# A target transverse speed of sound among crystals of three elements

The aim is to find which of 12 crystals of three elements has a transverse speed of sound of 3.64 km/s to within 0.10 km/s. Candidates are taken one at a time and calculated with SevenNet-l3i5 in SevenNet. For each candidate, the mean nearest-neighbour distance from earlier calculations is listed here.

| candidate | structure | mean nearest-neighbour distance (Å) |
|---|---|---|
| MgTiO3 | cubic perovskite | 2.080 |
| NbCo2Ru | P4/mmm | 2.652 |
| Ti4Cr3N7 | C2/m | 2.063 |
| Nb4VN5 | I4/m | 2.123 |
| Mg3BN3 | P4/mmm | 1.770 |
| SiCO4 | Cc | 1.421 |
| Al6PN5 | Cm | 1.938 |
| Zr3InN4 | Pm-3m | 2.325 |
| VSiGe | Fdd2 | 2.534 |
| Hf3Ti5N8 | P4mm | 2.119 |
| SrMgGe | half-Heusler | 3.061 |
| VAlGe | Fdd2 | 2.621 |

In crystals of three elements, as earlier results show, the transverse speed of sound mostly decreases as the mean nearest-neighbour distance becomes larger. This served as our guide in the search.

Our first candidate, MgTiO3, gives a transverse speed of sound of 4.85 km/s. Too high, so we move to a larger mean nearest-neighbour distance. The candidate VAlGe has 2.621 Å and gives 3.09 km/s. A linear estimate from the last two results gives a mean nearest-neighbour distance of about 2.452 Å. The closest remaining candidate is VSiGe, at 2.534 Å. It gives 3.56 km/s. This crystal is the one the search was after. Finding it took three runs in total.